Share of Te replaced by S as a control on the lattice parameter c of ZnTe (wurtzite)

Calculations with r2SCAN in VASP 6.6.1 are used to determine the share of Te replaced by S at which ZnTe (wurtzite) has a lattice parameter c of 6.5388 Å, to within 0.0400 Å. No settings other than 0, 16.7, 66.7, 83.3 and 100 % were considered in the runs.

Starting at 0 %, the result is 7.0935 Å. A value that is too high at the very end of the range leaves only one direction open. The search accordingly moves to 16.7 %, where the result is 6.9531 Å. From a linear estimate based on the last two runs, the target should lie near 66 %. A run at the nearest available setting, 66.7 %, gives 6.5191 Å. The value falls within the tolerance, and the search stops here, having used three runs.